Here 16 crystals that contain aluminium are searched for a longitudinal speed of sound of 5.298 km/s, within 0.300 km/s. PBE runs in CP2K 2026.2 take them one after another. Already at hand is the mean atomic mass of every candidate:

```
candidate    structure  mean atomic mass (u)
AlIn3Sb2P2         R3m                 84.61
AlCuTe2           R-3m                 86.43
ZrAl3       Cu3Au type                 43.04
Al2InBi3          P3m1                132.62
NbAlRu2        Heusler                 80.51
TiAl2         fluorite                 33.94
AlRu2Mo        Heusler                 81.27
AlCuIr            Pmmm                 94.25
AlBO3             R-3c                 17.16
AlGaSbP           P3m1                 62.36
AlB2PN2           P3m1                 17.93
Al3AsP2          I-4m2                 36.30
AlAs          wurtzite                 50.95
GaAlAs2           P3m1                 61.64
InAlSb2          P-4m2                 96.33
ScAlO3             R3m                 23.99
```

In earlier results on crystals that contain aluminium, mean atomic masses and longitudinal speeds of sound mostly move in opposite directions: a higher mean atomic mass, a lower longitudinal speed of sound. That guides the choice.

Al3AsP2 comes first, with a longitudinal speed of sound of 7.046 km/s. The last result is above the target, so the search moves to a higher mean atomic mass. GaAlAs2, with 61.64 u, gives 5.191 km/s. With this result, the crystal sought is identified.